A hunt through crystals of space group I-4m2 for a given band gap

We have 10 crystals of space group I-4m2 and want one with a band gap of 1.7 eV, give or take 0.1 eV. Each candidate gets its own HSEsol calculation in VASP 6.6.1. A prior relaxation with r2SCAN fixes the crystal structures used here.

Below, each candidate appears with its known mean atomic mass.

| candidate | mean atomic mass (u) |
|---|---|
| In3As2N | 85 |
| Zn5SeS4 | 53 |
| Al5As2P3 | 38 |
| Mg4CdO5 | 29 |
| Sc2GeTe2Se2 | 82 |
| ScNbO4 | 34 |
| Hf2SiSnO8 | 53 |
| Sc2GeS4 | 42 |
| HfTiO4 | 48 |
| AlIn2As3 | 80 |

The search draws on a trend in earlier results for crystals of space group I-4m2. Those with a higher mean atomic mass mostly show a smaller band gap.

For Sc2GeS4, the first candidate, the calculation returns 0.9 eV.

To raise the value, we try ScNbO4, with a mean atomic mass of 34 u, which is lower. It returns 3.3 eV.

A linear estimate from the last two results points to a mean atomic mass near 39 u. The closest candidate left is Al5As2P3, at 38 u, which yields 2.1 eV.

For a crystal that meets the target of 1.7 eV, the results and the search rule call for a mean atomic mass from 38 u to 42 u. That is where the search stops, because no untried candidate falls in the range. The closest value so far, 2.1 eV, belongs to Al5As2P3.